### Tuning the lattice parameter c of In2O3 (R-3c) by share of In replaced by Ga

This search finds the share of In replaced by Ga for which In2O3 (R-3c) reaches a lattice parameter c of 14.0774 Å, with a tolerance of 0.0800 Å. Runs use SevenNet-l3i5+D3(BJ) in SevenNet. The available settings are limited to 0, 25, 50, 75 and 100 %. No other values can be run.

The first run, at 50 %, gives 13.9189 Å. Below target, direction unknown. Next run at 75 %: 13.7867 Å. A straight line through the last two runs reaches the target near 20 %. The nearest available setting, 25 %, gives 14.3297 Å. Look at 25 % and 50 %. No other setting lies between them. The target of 14.0774 Å falls between their results. But both results miss the tolerance. So the search ends with 50 % as the closest, at 13.9189 Å. Drawing a straight line between the two results gives about 40 %.